This search looks for the pressure that gives TiN (rock salt) a change in volume per atom of -1.375 %, within 0.070 %. All runs use MEAM in LAMMPS. Only a fixed set of settings is available for runs, namely 1.5, 3, 4.5 and 6 GPa.

The first result, at 3 GPa, is -0.914 %. That is too high, and from one run we cannot tell which way to go, so the second run is at 1.5 GPa. It gives -0.463 %. A linear estimate from the last two runs gives about 4.5 GPa. The nearest setting we can use is 4.5 GPa, and it gives -1.355 %. With that, the result is inside the tolerance and no further runs are needed.

Below is the complete run log for this search, in the order the runs were made.

| pressure (GPa) | change in volume (%) |
|---|---|
| 3 | -0.914 |
| 1.5 | -0.463 |
| 4.5 | -1.355 |